The task is to find the pressure at which In6SbAs2P3 (P-4m2) has a change in volume per atom of -2.97 %, within 0.40 %. The runs use PET-OMAD-S in UPET. The calculations can be done at 2, 4, 6 and 8 GPa and at no other setting.

A first calculation at 6 GPa yields -8.33 %. This is too low. One run does not show the direction. A second run at 4 GPa gives -5.96 %.

Draw a straight line through the last two results. It meets the target at roughly 1.5 GPa. Next run: 2 GPa, giving -3.24 %. The tolerance is met. The search stops here.